Screening crystals that contain lithium by minimum direct gap

Goal: among 14 crystals that contain lithium, find one with a minimum direct gap of 1.1 eV, within 0.1 eV. Minimum direct gap is calculated one candidate at a time with r2SCAN in VASP. The table lists the known mean atomic mass of each candidate.

| candidate | structure | mean atomic mass (u) |
|---|---|---|
| NaLiTe2 | P6_3/mmc | 71.28 |
| Li9Bi2Sb | Immm | 50.18 |
| KLiNb2O6 | C2 | 32.78 |
| Li6ZnS4 | P6_3mc | 21.39 |
| LiInSe2 | I4/mcm | 69.93 |
| LiTaTeO6 | Imma | 45.72 |
| CsLi3S2 | P-3m1 | 36.31 |
| LiScO2 | I4_1/amd | 20.97 |
| Li2MoGeO6 | R-3 | 27.85 |
| LiO | P6_3/mmc | 11.47 |
| Li2CO3 | P6_3/mmc | 12.31 |
| LiInS2 | I-42d | 46.47 |
| LiTaSe3 | R3c | 84.96 |
| Li3VO4 | Pnma | 16.97 |

Earlier results on crystals that contain lithium show a trend: where mean atomic mass is higher, minimum direct gap is mostly smaller. Candidates are chosen with this in mind. The first crystal calculated is LiInSe2, with a minimum direct gap of 1.9 eV. This is too high, so a crystal with a higher mean atomic mass comes next: LiTaSe3, whose mean atomic mass is 84.96 u. It gives 1.1 eV. The result is close enough to 1.1 eV, so this crystal is the one. Search finished.